**The band gap of crystals that contain nitrogen and a search for a target value**

Which of 10 crystals that contain nitrogen has a band gap of 0.7 eV, within 0.1 eV? I calculate the band gap with vdW-DF-C09 in SIESTA 5.4.2, one candidate at a time. All structures come from an earlier relaxation with PBE.

I do not need to calculate the mean atomic mass. It is known for all candidates and listed here.

| candidate | structure | mean atomic mass (u) |
|---|---|---|
| TaNb6N7 | R-3m | 59.7 |
| Sc3Al2BN6 | P3m1 | 23.6 |
| Y3Al2BN6 | P3m1 | 34.6 |
| ScGaN2 | P3m1 | 35.7 |
| AlWN2 | P3m1 | 59.7 |
| TaNbN2 | P-6m2 | 75.5 |
| Sc3Al2N5 | C2/m | 25.9 |
| Nb3N5 | Cmcm | 43.6 |
| Al2In2Sb3N | Pmm2 | 82.9 |
| ZrSi2N4 | Pm | 29.1 |

Within crystals that contain nitrogen, the earlier data show that a higher mean atomic mass usually means a smaller band gap. This guides which crystal I look at next.

I start with ZrSi2N4, whose band gap comes out as 2.0 eV.

Too high, so the next candidate should have a higher mean atomic mass. I pick AlWN2, with 59.7 u, which gives 0.0 eV.

The linear estimate from the last two results is a mean atomic mass of about 49.0 u. Among the remaining crystals, Nb3N5 with 43.6 u is nearest, and its result is 0.7 eV.

This is the crystal I was looking for, so the search ends here.